## Which biaxial strain in the (001) plane gives the wanted mean nearest-neighbour distance for HfSn3Se8 (I-42m)

The task is to find the biaxial strain in the (001) plane at which the mean nearest-neighbour distance of HfSn3Se8 (I-42m) reaches 2.641 Å, within 0.002 Å. Calculations with PET-OMAD-S in UPET 0.3.1 answer it. Only -1.5, -0.75, 0, +0.75 and +1.5 % can be used. Other settings are not available for runs.

The opening run uses 0 %. It yields 2.631 Å.

So far the result is too low. Since stretching a crystal usually moves its atoms apart, the search moves to +0.75 %. That run gives 2.641 Å. That is close enough to 2.641 Å. No further runs are needed.